Biaxial strain in its plane required for a target mean nearest-neighbour distance of AlB3P2N2 (single layer)

At which biaxial strain in its plane does the mean nearest-neighbour distance of AlB3P2N2 (single layer) reach 1.614 Å, within 0.002 Å? Calculations with PBEsol in GPAW answer this. Runs can be performed at -3, -1.5, 0, +1.5 and +3 % and at no other setting.

The first run, at -1.5 %, gives 1.604 Å. The current value is too low. It is known that stretching a crystal usually moves its atoms apart, so the search moves to 0 % and obtains 1.614 Å. The result is within the tolerance, so the search stops here, after two runs.